At which biaxial strain in the (001) plane does the volume per atom of Li3Ag3Sn2 (Pmm2) come to 18.161 Å³, to within 0.020 Å³? This question is addressed through SevenNet-0 calculations carried out in SevenNet 0.13.0. Runs are possible at -4.5, -3, -1.5 and 0 % and at no other settings.

The initial run was made at 0 % and produced 18.467 Å³. It is established that stretching a crystal usually gives it more volume. Given that the value so far is too high, the next setting to examine is -3 %, and its result is 18.157 Å³. The search is therefore complete, having required two runs in total.